Adjusting the share of Zr replaced by Hf to obtain a given lattice parameter c in Zr2NiPtGe2 (P-4m2)

I looked for the share of Zr replaced by Hf at which the lattice parameter c of Zr2NiPtGe2 (P-4m2) reaches 18.1401 Å, within 0.0050 Å, by calculating it with r2SCAN in the unnamed code. Only 0, 33.3, 66.7, 83.3 and 100 % can be used as settings.

Starting at 0 %, I obtain 18.2045 Å. First run: an extreme setting, and the value is too high. There is nothing further out in that direction, so the search moves the other way. 33.3 % gives 18.1753 Å. A linear estimate from the last two points gives about 73 %, so I chose the nearest available setting, 66.7 %. This yields 18.1417 Å. The value is within the tolerance, so the search was complete after three runs.